The goal here is to find, among 11 crystals that contain gallium, one with a band gap of 0.53 eV, within 0.10 eV. Candidates were calculated one after another with r2SCAN+rVV10 in VASP. Be aware that the structures were not relaxed with the same method. The relaxation was done earlier with PBEsol. The table below gives the mean atomic mass of each candidate, which is known beforehand.

```
candidate             mean atomic mass (u)
MnGaAgPt (F-43m)                    106.90
Ga4Sb2AsP (Cm)                       78.54
AlGa2In5As2N6 (Imm2)                 60.90
GaInSbN (P3m1)                       80.08
GaB2PN2 (P3m1)                       25.06
Li2Ga2InAs (P3m1)                    57.18
GaAlN2 (R3m)                         31.18
Ga3AlN4 (Cm)                         36.52
Ga5SbAs2P2 (I-4m2)                   68.22
GaIn5Sb3As3 (Pm)                    102.82
AlGa3In2P6 (Cm)                      54.30
```

The choice is guided by earlier results for crystals that contain gallium. In these, crystals with a higher mean atomic mass mostly have a smaller band gap.

1. A first calculation for GaIn5Sb3As3 yields a band gap of 0.00 eV.
2. The result lies below the target. We therefore moved to a lower mean atomic mass and tried GaInSbN (80.08 u), which gives 0.00 eV.
3. That is too low, so a crystal with a lower mean atomic mass comes next: Ga5SbAs2P2, with a mean atomic mass of 68.22 u. It gives 0.86 eV.
4. A linear estimate from the last two results points to a mean atomic mass near 72.77 u. The closest remaining candidate is Ga4Sb2AsP, at 78.54 u, which yields 0.59 eV.

So this is the crystal we were after, and no further candidates need checking.